**The minimum direct gap of crystals of space group R3m and a search for a target value**

There are 13 crystals of space group R3m to choose from, and the one wanted has a minimum direct gap of 3.840 eV, to within 0.200 eV. Its minimum direct gap is found by calculations with PBE0@PBE in GPAW, done for one candidate after another. The crystal structures used here had been relaxed beforehand with a different method, PBE. The mean atomic mass of each candidate is already known and is listed in the table below.

```
candidate  mean atomic mass (u)
CdPbSeS                   107.7
LiBS2                      20.5
TaAu3Se3S                 130.1
CsClO3                     43.3
CaPt3PbO8                  73.9
SrZrO3                     45.4
SrCaTeS                    71.8
NaLiBrCl                   36.3
Al2O3                      20.4
BaMgTeSe                   92.1
MgZnSe2                    61.9
CaZnPt3O8                  63.0
MgHgTeSe                  107.9
```

Among crystals of space group R3m, the minimum direct gap has mostly been found to decrease as the mean atomic mass becomes higher in earlier results, so this helped decide which candidate to try next.

1. The search starts with Al2O3, which gives 6.391 eV.
2. Since the result is above the target, a crystal with a higher mean atomic mass is chosen next. This is CaZnPt3O8, whose mean atomic mass is 63.0 u, and it gives 3.874 eV.

The search is complete: CaZnPt3O8 gives 3.874 eV, after two runs in total.